# The volume per atom required for a chosen band gap in CsH (rock salt)

The band gap of CsH (rock salt) depends on the volume per atom. We seek the setting that gives 1.80 eV, within 0.01 eV, using calculations with LDA in the unnamed plane-wave code. Runs may be carried out at 24.995, 27.767, 28.404, 28.445, 28.901, 29.256, 30.108 and 32.501 Å³, and at no other settings.

A first calculation at 27.767 Å³ gives a value of 1.71 eV. This value is too low. One run alone cannot show which way to go, so we next calculate at 28.404 Å³, with the result 1.75 eV. From a linear estimate based on the last two runs, the target should be reached at about 29.200 Å³. The run at 29.256 Å³, the nearest possible setting, gives 1.81 eV. This value is close enough to 1.80 eV, and the search is complete after three runs.